# LiNbF6 (R-3): biaxial strain in the (0001) plane required for a target minimum direct gap

The aim is the biaxial strain in the (0001) plane that brings the minimum direct gap of LiNbF6 (R-3) to 8.103 eV, within 0.005 eV. Calculations with HSE06@PBE in GPAW answer this. Structural relaxation was carried out beforehand with PBEsol. Runs exist for -3, -2, -1 and 0 % and for no other setting.

At -2 %, the first run yields 8.162 eV.

The result is above the target. To find the direction, a second run is made at -1 %, which gives 8.137 eV.

A straight line through the last two runs reaches the target at about +0.4 %. The nearest available setting, 0 %, gives 8.101 eV.

This lies within tolerance, so the search stops after three runs.